Task: find the pressure at which AlB2As3 (P-6m2) has a lattice parameter a of 3.366 Å ± 0.001 Å, using PBE+D3(BJ) in VASP 6.6.1. No setting other than 0, 0.5, 1 and 2 GPa can be run.

At 0 GPa, the first result is 3.387 Å. The value so far is too high. Since pressure usually shortens the lattice parameters, the next setting is 1 GPa, which gives 3.376 Å. From a straight line through the last two points, the target lies at about 1.91 GPa. At 2 GPa, the nearest available setting, the run gives 3.366 Å. The result is close enough to 3.366 Å, and the search ends here.